The formation energy of crystals of space group P3m1: finding a suitable crystal

Among 11 crystals of space group P3m1, we seek one whose formation energy is -0.695 eV/atom, to within 0.100 eV/atom. Each candidate is calculated in turn with MACE-MPA-0+D3(BJ), using MACE.

The known values of the mean atomic mass for the candidates are given in the following table.

```
candidate  mean atomic mass (u)
HfTi2SnO8                    43
Ga7InSe8                     77
AlAgO2                       42
ZnHg2Te2S                   126
YGaO3                        41
MgZnPI                       62
ZrHfSO                       79
VSnS4                        50
LaInTe3                     127
AlGa2AsP2                    51
Ga2BiN3                      65
```

The choice is guided by a tendency seen in earlier results for crystals of space group P3m1: a higher mean atomic mass mostly goes with a higher formation energy.

For AlGa2AsP2, the first candidate, the formation energy is found to be -0.427 eV/atom.

The result exceeds the target. We therefore turn to HfTi2SnO8, whose mean atomic mass is lower at 43 u, and obtain -2.731 eV/atom.

A linear estimate from the last two results places the target near a mean atomic mass of 50 u. The closest remaining candidate is VSnS4, with 50 u. It yields -0.645 eV/atom.

The value is within the tolerance of the target, and this crystal is the one sought.